Out of 9 films that contain gallium we seek one whose ionisation energy is 4.76 eV to within 0.04 eV, computing the ionisation energy for one candidate at a time with PBEsol in GPAW. The table below summarises the mean nearest-neighbour distance for each candidate, taken from earlier calculations.

```
candidate,crystal structure,film,mean nearest-neighbour distance (Å)
GaInAs2(11-20),R3m,6.2 Å,2.5009
AlGa4As5(11-20),R3m,8.1 Å,2.4478
AlGa2InS6(010),Cm,5.5 Å,2.2713
GaInSeS(100),Pmn2_1,7.7 Å,2.4101
Li2Ga2Se3S(010),Cm,9.8 Å,2.3536
Al2GaBi3(010),Imm2,13.5 Å,2.7422
GaIn2SbAs2(100),Imm2,6.5 Å,2.5564
GaInSbAs(11-20),P3m1,4.3 Å,2.5158
Ga6SbAs5(10-10),P31m,12.1 Å,2.4587
```

For films that contain gallium, earlier results suggest that the mean nearest-neighbour distance and the ionisation energy mostly move in opposite directions. Candidates with a larger mean nearest-neighbour distance are therefore expected to have a lower ionisation energy. GaInAs2(11-20) is calculated first, and its ionisation energy is 4.99 eV. Since the value is too high, the next crystal should have a larger mean nearest-neighbour distance. The choice is GaIn2SbAs2(100), at 2.5564 Å, and it yields 4.89 eV. Because the last result exceeds the target, Al2GaBi3(010) is taken next for its larger mean nearest-neighbour distance of 2.7422 Å. Its result is 4.26 eV. The search is concluded at this step. Given the rule that guided it and the values obtained, the mean nearest-neighbour distance sought lies between 2.5564 Å and 2.7422 Å. Among the candidates that have not been tried, there is none in this range. For comparison, the closest result was that of GaIn2SbAs2(100), at 4.89 eV, after three runs in total.